## Pressure as a route to a target band gap in AlN (wurtzite)

Calculations with PBE+D3(BJ) in CP2K are used to find the pressure at which AlN (wurtzite) has a band gap of 4.358 eV. A deviation of up to 0.010 eV is accepted. The structures were relaxed with a different method, PBEsol, before these calculations. Runs can only be done at 0, 1.5, 3, 4.5 and 6 GPa.

Starting at 0 GPa, the calculation gives 4.183 eV. The result of the first run, taken at an end of the available settings, is too low. This leaves the settings on one side only. With 3 GPa, the calculation gives 4.303 eV. A straight line through the last two runs reaches the target at about 4.4 GPa. The nearest available setting is 4.5 GPa, which gives 4.362 eV. This result is close enough to the target, so no further run is needed.